Finding the biaxial strain in the (100) plane that gives TiO2 (P4_2/mnm) a chosen electronic permittivity

The question is what biaxial strain in the (100) plane brings the electronic permittivity of TiO2 (P4_2/mnm) to 8.14, give or take 0.02. It is settled by PBEsol calculations in VASP 6.6.1. The available settings are -2.4, -1.2, 0, +1.2 and +2.4 %, and no others.

Starting at 0 %, the value comes out at 7.96. This falls short, but a single run gives no direction. A second run, at −2.4 %, gives 7.83. On a linear estimate the target lies at about +3.3 %. The nearest setting that can be used is +2.4 %. It gives 8.14. This lies close enough to the target of 8.14, and the search stops after three runs.